To find out which biaxial strain in the (010) plane brought the band gap of SrCaTi2O6 (Cmcm) to 2.21 eV (within 0.01 eV), I did a series of calculations in CP2K with PBE. All structures had been relaxed with PBEsol first, and the calculations here were done on those. Only the settings -2.25, -1.5, -0.75 and 0 % were available for runs, so I could not check anything in between.

Starting at 0 %, I got 2.10 eV.

The result from the first run, made at an end setting, was too low. Because no setting existed past that end, the search could only continue in one direction, and −1.5 % gave 2.21 eV. With that run inside the tolerance, the search was complete after two runs.